**Screening crystals that contain titanium for a target mean nearest-neighbour distance**

We look among 14 crystals that contain titanium for one with a mean nearest-neighbour distance of 2.1245 Å, within 0.0200 Å. The mean nearest-neighbour distance is calculated for one candidate at a time, with optB86b-vdW in VASP 6.6.1.

For each candidate, the known mean atomic mass is given below.

| candidate | mean atomic mass (u) |
|---|---|
| Ti3Co3Si2Sn (P-62m) | 55 |
| TiCrN2 (P4/mmm) | 32 |
| Ti3NbSi8 (C222) | 38 |
| TiTaC2 (P4/mmm) | 63 |
| TiPtSiGe (Pmn2_1) | 86 |
| Ti3Co3Si2Pb (P-62m) | 65 |
| TiWPC (P-6m2) | 69 |
| Ti2Cu3Ag (P3m1) | 66 |
| Ba2TiRuO6 (Fm-3m) | 52 |
| Hf2TiC3 (I4/mmm) | 73 |
| TiSnH6 (Fm-3m) | 22 |
| Ti2VCN2 (I4/mmm) | 31 |
| Ti2FeS4 (spinel) | 40 |
| TiTa2N3 (Amm2) | 75 |

The choice follows a trend from earlier results for crystals that contain titanium: where the mean atomic mass is higher, the mean nearest-neighbour distance is mostly larger.

The first candidate is Ti2Cu3Ag. Its mean nearest-neighbour distance comes out at 2.6568 Å. Since the value is too high, we try TiSnH6. Its mean atomic mass of 22 u is lower. The result is 1.8852 Å. A linear estimate from the last two results points to a mean atomic mass near 36 u. The closest remaining candidate is Ti3NbSi8 (38 u). Its result is 2.5413 Å. A straight line gives about 28 u for the mean atomic mass. Among the remaining crystals, Ti2VCN2 (31 u) is nearest. The result is 2.0803 Å. Linear estimate: a mean atomic mass of about 32 u. Nearest remaining candidate: TiCrN2, at 32 u. Result: 2.0807 Å. We report a negative result. Based on the data and the selection rule, the sought crystal should have a mean atomic mass from 32 u to 38 u. The remaining candidates all lie outside this interval. TiCrN2 came closest, with 2.0807 Å.